This section searches 8 crystals with the wurtzite structure for a minimum optical phonon frequency of 255 cm⁻¹, within 9 cm⁻¹. Each candidate is calculated in turn with r2SCAN+D4 in the unnamed code.

The table shows the mean nearest-neighbour distance for each candidate. These values were obtained in earlier calculations.

```
candidate,mean nearest-neighbour distance (Å)
CdS,2.535
BN,1.558
SiC,1.879
ZnS,2.325
MgO,1.966
InP,2.547
GaN,1.939
AlN,1.883
```

Among crystals with the wurtzite structure, a larger mean nearest-neighbour distance mostly goes with a lower minimum optical phonon frequency. The search uses this to pick candidates.

BN is calculated first. It gives 488 cm⁻¹. This result is too high. A crystal with a larger mean nearest-neighbour distance is therefore next. This is MgO, with a mean nearest-neighbour distance of 1.966 Å. It gives 199 cm⁻¹. A straight line through the last two results puts the target at a mean nearest-neighbour distance of about 1.887 Å. Among the remaining candidates, AlN comes nearest, at 1.883 Å. It gives 250 cm⁻¹. This value is close enough to the target. No further crystal is checked.